Among 13 single layers that contain selenium, we seek one with an electron affinity of 4.948 eV (within 0.070 eV). Candidates are calculated singly, with HSE03 in VASP, until one meets this. The calculations use structures that had previously been relaxed with PBE+D3(BJ). Previous calculations provide the band gap of each candidate, and the table below gathers them together.

| candidate | band gap (eV) |
|---|---|
| Y2Se3 | 2.65 |
| SnSe2 | 1.23 |
| Sc2CdSe4 | 1.87 |
| GeSnSe2S2 | 0.75 |
| WSe2 | 2.04 |
| MoSe2 | 1.95 |
| GeSn3Se8 | 0.87 |
| Sb2Se3 | 1.17 |
| SnSeS | 1.44 |
| InSe | 2.30 |
| ZrHfSe4 | 0.92 |
| Al2SeS | 2.66 |
| GaInSeS | 2.06 |

Among single layers that contain selenium, a larger band gap has mostly gone together with a smaller electron affinity in earlier results, and this is used to choose among the candidates.

1. For the first candidate, Sb2Se3, the electron affinity comes out at 4.282 eV.
2. The result is below the target. We therefore move to a smaller band gap and take GeSnSe2S2 (0.75 eV), which gives 5.472 eV.
3. The last two results, taken on a straight line, point to a band gap of about 0.93 eV. We therefore take ZrHfSe4, whose band gap of 0.92 eV is nearest, and obtain 4.971 eV.

The result fits the target, so this is the crystal in question. In all, three runs were made.